# A search of crystals that contain phosphorus for a given volume per atom

We look for a volume per atom of 42.837 Å³, within 0.500 Å³, among 11 crystals that contain phosphorus. Each candidate gets its own r2SCAN calculation in GPAW 26.7.0. Already known for all candidates is the mean atomic mass, listed here:

| candidate | structure | mean atomic mass (u) |
|---|---|---|
| Al6As3P2N | P31m | 39 |
| B2AsP | P-4m2 | 32 |
| In4As3P | P-43m | 89 |
| SrZn2P2 | P-3m1 | 56 |
| AlGa2P2N | Imm2 | 40 |
| AlB2AsP2 | P3m1 | 31 |
| KAg2PS4 | I-42m | 52 |
| Rb6SbPTe8 | Amm2 | 105 |
| GaInAsP | Pmm2 | 73 |
| Li4PH | I4_1/a | 10 |
| NaSnP | P6_3mc | 58 |

For crystals that contain phosphorus, mean atomic mass and volume per atom mostly rise together in earlier results. A higher mean atomic mass thus points to a larger volume per atom. This rule is limited to crystals that contain phosphorus. For the first candidate, Li4PH, the volume per atom is 14.475 Å³. The result is below the target, so we pick a crystal with a higher mean atomic mass. This is Rb6SbPTe8, with 105 u. It yields 43.017 Å³. The result matches the target within the tolerance. The search ends with this crystal after two runs.